Search over share of Hg replaced by Zn for a target band gap in HgCdSe2 (Pmn2_1)

This section determines the share of Hg replaced by Zn that gives HgCdSe2 (Pmn2_1) a band gap of 1.73 eV, within 0.05 eV, from HSE06 calculations in the unnamed plane-wave code. All calculations use structures that we first relax with PBE. The available settings are limited to 25, 50, 75 and 100 %.

Our starting point is 25 %, with a result of 0.80 eV.

Since the first run starts from the edge of the range and gives too low a value, the search can only move one way. The run with 50 % follows and gives 1.05 eV.

We extend the step to 100 %, since the last change is in the right direction but insufficient. The result is 1.71 eV.

The search therefore ends after three runs, since the result falls within the tolerance.